Search over strain along [001] under uniaxial stress for a target minimum direct gap in La2Sn2O7 (Fd-3m)

This entry tracks a search over strain along [001] under uniaxial stress for La2Sn2O7 (Fd-3m). The target is a minimum direct gap of 3.491 eV within 0.005 eV, and each run uses r2SCAN in the unnamed plane-wave code. Of all possible settings, only -3, -2, -1 and 0 % can be used in a run.

A first run is made at 0 % and gives 3.521 eV. With the starting run at the edge of the range and its value too high, all remaining candidates lie on one side. Result for -1 %: 3.494 eV. Close enough to 3.491 eV. Done after two runs.